Searching over the shear strain between [0001] and [11-20] for a wanted minimum direct gap of Se (P3_121)

At which shear strain between [0001] and [11-20] does the minimum direct gap of Se (P3_121) reach 0.671 eV? We allow a tolerance of 0.004 eV and find the answer with r2SCAN calculations in VASP 6.6.1. The crystal structures used here were relaxed beforehand with a different method, PBE+D3(BJ). It helps to know from the start that runs are possible only at 0, +1.2, +2.4 and +3.6 % and at no setting in between.

We begin at 0 %. This first run gives 0.722 eV. With +1.2 %, the next run gives 0.702 eV. We chose this setting because the first run, made at one end of the range, gave a value that was too high, which leaves only the settings on one side. A linear estimate from the last two runs puts the target at about +3.1 %. The nearest setting we can use is +3.6 %, which gives 0.639 eV. The last two runs define a straight line, and that line reaches the target near +2.4 %. The closest setting on offer is +2.4 %. It gives 0.670 eV. This is within the tolerance, so we stop. In total the search needed four runs.

It helps to see all the runs side by side, so they are summarized below in the order in which they were done.

```
strain (%)  minimum direct gap (eV)
0                             0.722
1.2                           0.702
3.6                           0.639
2.4                           0.670
```